## Adjusting strain along [0001] under uniaxial stress to reach a set maximum atomic spin moment for Hf4NbCrN6 (P-3m1)

This report covers a search for the strain along [0001] under uniaxial stress that gives Hf4NbCrN6 (P-3m1) a maximum atomic spin moment of 1.784 μB within 0.020 μB, based on PBEsol calculations in GPAW 26.7.0. Runs can only be made at the following settings: -1.2, 0, +1.2 and +2.4 %.

Starting at −1.2 %, the result is 1.696 μB. With 0 %, the next run gives 1.743 μB. This follows from the first run, which used the outermost setting and returned a value that was too low, so only one side of the range was left to search. The last two runs, joined by a straight line, point to roughly +1.0 %. Run at +1.2 %: 1.830 μB. The target of 1.784 μB lies between the results for 0 % and +1.2 %, which are neighbouring settings, but neither result falls within tolerance. The closest is 0 %, at 1.743 μB. Linear interpolation between the two reaches the target at about +0.6 %. The search ends without a matching setting.

All runs from this section are given below in order of execution.

```
strain (%),max. spin moment of an atom (μB)
-1.2,1.696
0,1.743
1.2,1.830
```